Which strain along [111] under uniaxial stress gives SrGe2PbO6 (Fm-3m) a mean nearest-neighbour distance of 2.0765 Å, within 0.0006 Å? Calculations with PBEsol, carried out in GPAW, settle this. Runs can be carried out at -1.5, -0.75, 0, +0.75 and +1.5 %, and at no other setting.

A first run at -1.5 % gives 2.0637 Å. Because stretching a crystal usually moves its atoms apart, the search can respond to a value that is too low in a definite way. It continues with -0.75 %. That run gives 2.0684 Å. A linear estimate based on the two most recent runs gives about +0.54 %. The nearest setting available is +0.75 %, and the result there is 2.0747 Å. Fitting a straight line through the last two runs suggests about +1.18 %. At +1.5 %, the nearest available setting, the value is 2.0764 Å. The target of 2.0765 Å is thus met within the tolerance. The search ends after four runs.